The strain along [111] under uniaxial stress is varied until the calculated minimum direct gap of BeS (zinc blende) comes within 0.02 eV of 5.53 eV. All runs use PBEsol in FLEUR. No settings other than 0, +0.8, +1.6 and +2.4 % are accessible to calculation.

The initial run is made at +2.4 % and gives 5.09 eV. The value from the first run was too low, and that run already used an extreme setting. So the search can only go one way. +0.8 % comes next and gives 5.44 eV. The direction was correct, though the step was too small. At 0 %, further along, the result is 5.53 eV. As this is within the tolerance of the target value, no further runs were made. The search required three runs.